**Pressure required for a target lattice parameter a in Al2Ru (I4/mmm)**

The aim is to find the pressure at which Al2Ru (I4/mmm) has a lattice parameter a of 3.0721 Å, to within 0.0050 Å. Calculations were performed with PBEsol using VASP 6.6.1. Results exist for the settings 0, 5, 10, 15 and 20 GPa only. Intermediate settings were not computed.

At 0 GPa, the initial calculation yields 3.1216 Å. As pressure usually shortens the lattice parameters, and the value obtained so far was too high, the search continued with 10 GPa. The result was 3.0716 Å. As the result falls within the tolerance, the search is complete. Between the calculated points, the value of 3.0721 Å itself corresponds to approximately 9.90 GPa.